## Finding the strain along [110] under uniaxial stress at which SiO2 (rutile) reaches a target minimum direct gap

For SiO2 (rutile), we look for the strain along [110] under uniaxial stress that brings the minimum direct gap to 5.54 eV, allowing a deviation of 0.01 eV, and we do so by running PBEsol calculations in VASP 6.6.1. The only settings at which we can run the calculation are -3.6, -2.4, -1.2 and 0 %.

We begin at 0 %, where the calculation yields 5.32 eV. A value that is too low at an end of the range tells us which way to go, since settings exist on one side only. The next step is -2.4 %, and this run gives 5.50 eV.

Going on in the same direction, to -3.6 %, because the last step did not go far enough, we obtain 5.55 eV. Since this is within the tolerance of the target, the search ends at this point.